Using GPAW with PBEsol, a series of runs for ZrN (rock salt) was made to locate the strain along [110] under uniaxial stress that gives a volume per atom of 11.781 Å³ to within 0.007 Å³. At -1, 0, +1 and +2 %, and at no other setting, runs could be performed.

At -1 %, the initial value is 11.682 Å³. It is known that stretching a crystal usually gives it more volume. With the current value too low, 0 % is chosen next and yields 11.730 Å³. Next, +1 % is chosen as the available setting nearest to +1.1 %, where a straight line through the last two results meets the target. It gives 11.777 Å³. With this value inside the tolerance, the search is complete.

The table below collects every run from the preceding text, in the order of execution.

```json
[
  {"strain (%)": -1, "volume per atom (Å³)": 11.682},
  {"strain (%)": 0, "volume per atom (Å³)": 11.730},
  {"strain (%)": 1, "volume per atom (Å³)": 11.777}
]
```